The aim is to find the share of Al replaced by Ga at which the density of LuAlO3 (R32) reaches 7.528 g/cm³, within 0.040 g/cm³. This is determined with PBE calculations in VASP 6.6.1. Runs are available at 0, 25, 50, 75 and 100 % and at no intermediate or further settings.

At 0 %, the first calculation gives 7.457 g/cm³. With the first run at the edge of the range giving too low a value, the search could only move in one direction. 25 % was therefore used next and gave 7.652 g/cm³. The target of 7.528 g/cm³ lies between the results for 0 % and 25 %, which are neighbouring settings, but neither result is within the tolerance. The closest is 0 %, with 7.457 g/cm³. A straight line between the two results reaches the target at about 9 %.